There are 11 crystals of space group Pmmm that contain silicon. We need one with a lattice parameter a of 3.487 Å within 0.040 Å. Each candidate is run separately with revTPSS in VASP 6.6.1.

The search starts from the known mean atomic mass of each crystal, listed here.

\begin{tabular}{lr}
\hline
candidate & mean atomic mass (u) \\
\hline
TiSi2SnO8 & 29.23 \\
TiSiO4 & 23.32 \\
SnSiO4 & 35.13 \\
Ti2NbVSi4 & 43.99 \\
Ti2TaVSi4 & 55.00 \\
ZrTaSiGe & 93.22 \\
Ti2VMoSi4 & 44.37 \\
HfSi2GeO8 & 36.27 \\
ZrTiSiGe & 59.95 \\
Ti2VWSi4 & 55.36 \\
ZrTi2VSi4 & 43.78 \\
\hline
\end{tabular}

Earlier results on crystals of space group Pmmm that contain silicon are used here. In that group, the lattice parameter a is mostly larger where the mean atomic mass is higher. Run 1 is TiSiO4. The lattice parameter a comes out at 2.813 Å. Below target. Next candidate: ZrTiSiGe, whose mean atomic mass is higher at 59.95 u. Result: 3.809 Å. By a straight line through the last two results, the target lies near 48.11 u in mean atomic mass. Ti2VMoSi4 is closest at 44.37 u. It gives 3.416 Å. Too low. We choose Ti2TaVSi4, with a higher mean atomic mass of 55.00 u. It gives 3.495 Å. This is the crystal in question, and the search is done.